## Matching a wanted ionisation energy within a set of films that contain germanium

Calculations with LAK in VASP were made one candidate at a time to find which of 10 films that contain germanium had an ionisation energy of 4.788 eV, with a tolerance of 0.100 eV. The calculations started from structures that had already been relaxed with PBE.

Earlier calculations had already given the band gap for every candidate. These values are collected below.

| candidate | crystal structure | film | band gap (eV) |
|---|---|---|---|
| SiGe(110) | zinc blende | 9.9 Å, H-capped | 1.690 |
| MgGeN2(100) | Pna2_1 | 13.9 Å | 1.752 |
| SiGeO4(010) | Cmmm | 9.3 Å | 2.514 |
| Ge5Sn(110) | C2/m | 7.9 Å, H-capped | 1.810 |
| Si2GeN4(010) | P2_1/m | 7.5 Å | 1.332 |
| Mg2TiGeO6(0001) | – | 9 Å, Ge at the surface | 3.946 |
| SiGe2Sn(11-20) | R3m | 6.3 Å, H-capped | 1.707 |
| Ge3TeSeS(010) | Cm | 8.0 Å | 1.182 |
| GeO2(100) | rutile | 6.7 Å | 2.827 |
| GeSe2(110) | I-42d | 15.0 Å | 1.866 |

Earlier results for films that contain germanium had shown that those with a larger band gap mostly had a higher ionisation energy, and this guided the choice.

Starting with Ge5Sn(110), the calculation gave 5.034 eV. Too high a value led to SiGe(110), whose band gap of 1.690 eV was smaller. The calculation gave 4.770 eV. This crystal was therefore the one sought, and the search ended after two runs.